To find the number of layers that gives WMoSe2S2 (Cm) an electron affinity of 4.070 eV (within 0.010 eV), I ran a series of PBE+D3(BJ) calculations in the unnamed plane-wave code. Runs can be set up at 1, 2, 3 and 5 layers, but not at any setting other than these.

The first calculation is at 2 layers and yields 4.032 eV. The value is below the target. With only one point the direction is unknown, so I tried 3 layers next, which gives 4.065 eV. This result is close enough to 4.070 eV, and the search ends after two runs.